Finding the strain along [100] under uniaxial stress that gives W3MoSe8 (Pmm2) a wanted effective hole mass

This entry determines, by rev-vdW-DF2 calculations in VASP, the strain along [100] under uniaxial stress at which W3MoSe8 (Pmm2) attains an effective hole mass of 0.900 mₑ within 0.004 mₑ. Calculations can be done at -1.6, -0.8, 0, +0.8 and +1.6 % and at no other settings.

At +0.8 % the result is 0.916 mₑ. Too high. To find the direction I need a second point, and at 0 % I obtain 0.936 mₑ. On a straight line through the last two runs the target lies at about +1.44 %, so I go to +1.6 %, the nearest setting on offer. It gives 0.897 mₑ. This result lies close enough to 0.900 mₑ, and the search ends after three runs.